Locating the target work function in a screen of films that contain copper

This report tracks a search among 9 films that contain copper for a work function of 4.64 eV within 0.03 eV, using PBE in VASP 6.6.1, one candidate per run. Earlier calculations give the following mean nearest-neighbour distance for the candidates:

| candidate | crystal structure | film | mean nearest-neighbour distance (Å) |
|---|---|---|---|
| CoNiCuSn(010) | P2_1/m | 8.6 Å | 2.518 |
| Mg2CuAgAs2(001) | P-4m2 | 19.9 Å | 2.717 |
| Cu2Pt(11-20) | CdI2 type | 5.4 Å | 2.506 |
| Al4CuIr(100) | I422 | 12.1 Å | 2.509 |
| AlCu(001) | Pmmn | 10.3 Å | 2.582 |
| ZnCu(110) | CsCl type | 6.3 Å | 2.551 |
| ZnCuS4(001) | P2_1/c | 11.9 Å | 2.185 |
| LiCu3(100) | I4/mmm | 5.5 Å | 2.490 |
| Al3NiCu(11-20) | P3m1 | 4.1 Å | 2.450 |

Earlier results show that for films that contain copper the mean nearest-neighbour distance and the work function mostly move in opposite directions: a larger mean nearest-neighbour distance, a smaller work function. The choice follows this rule.

Mg2CuAgAs2(001) comes first and gives 3.47 eV.

The result is below the target, so the next candidate has a smaller mean nearest-neighbour distance. LiCu3(100), at 2.490 Å, gives 3.95 eV.

Too low. We move to a smaller mean nearest-neighbour distance and take ZnCuS4(001) (2.185 Å), which gives 5.17 eV.

Above target. The next candidate, Al3NiCu(11-20), has a larger mean nearest-neighbour distance of 2.450 Å and gives 4.62 eV.

The target of 4.64 eV is met, and the search ends with this crystal.